Task: find, among 10 crystals of space group C2, a crystal whose shear modulus is 89.29 GPa (tolerance 4.00 GPa). Method: PET-OMAD-S, program: UPET 0.3.1, one candidate per run.

From earlier calculations, the volume per atom of every candidate is known. The values are:

\begin{tabular}{lr}
\hline
candidate & volume per atom (Å³) \\
\hline
AlGa3Ag4S8 & 20.88 \\
MgZnSi2Sb2As2 & 25.26 \\
V2CuBiO7 & 13.30 \\
TiMoSi2Ge2 & 14.30 \\
Al2Ga2InSb4As & 28.58 \\
Zn2Si2As3P & 20.67 \\
CsRbTiI3Br3 & 36.38 \\
Ta2Nb2AsN3 & 12.51 \\
Ga4Cu2P2SeS3 & 19.38 \\
MgHgSnSe2S2 & 26.64 \\
\hline
\end{tabular}

For crystals of space group C2, earlier results indicate that the shear modulus is mostly lower where the volume per atom is larger. The choice of candidates follows this trend. The first candidate is MgHgSnSe2S2. Its shear modulus comes out at 13.56 GPa. The last result is too low, so the next candidate has a smaller volume per atom: V2CuBiO7, with 13.30 Å³. It gives 25.73 GPa. Too low, so a smaller volume per atom is chosen: Ta2Nb2AsN3, at 12.51 Å³. Result: 132.05 GPa. After three runs, the search stops here. The rule and the results so far place the volume per atom of the wanted crystal between 12.51 Å³ and 13.30 Å³. No untried candidate has a volume per atom in that range. The closest value came from Ta2Nb2AsN3, with 132.05 GPa.